Among 15 crystals that contain tantalum, we seek one whose mean nearest-neighbour distance is 2.86 Å, to within 0.03 Å. Runs in the chgnet package with CHGNet 0.3.0 give the mean nearest-neighbour distance candidate by candidate.

For every candidate, the mean atomic mass is known in advance:

```
candidate,mean atomic mass (u)
TaC (rock salt),96.48
TaO2 (rutile),70.98
Ta2O5 (Pmmn),63.13
Ta2Nb2CN3 (I4/mmm),75.22
ScTaV2Re2 (Imm2),116.70
TaWC2 (P4/mmm),97.20
TaAgO3 (R-3c),67.36
TaSi2 (Fddd),79.04
Na2TaNbO6 (R3),41.58
TaNb (Cmmm),136.93
Rb2TaNbO6 (Pmm2),54.08
TaW (Cmmm),182.39
Ta4NbN5 (Amm2),88.67
TaNb3Co8 (R3m),77.59
ZrTaC2 (R-3m),74.05
```

In crystals that contain tantalum, a higher mean atomic mass usually comes with a larger mean nearest-neighbour distance, according to earlier results. The search relies on this.

We start with Ta2Nb2CN3. Its mean nearest-neighbour distance comes out as 2.19 Å.

The value is too low. Next comes TaNb, with a higher mean atomic mass of 136.93 u, and it gives 2.85 Å.

This is the crystal sought. The search takes two runs in all.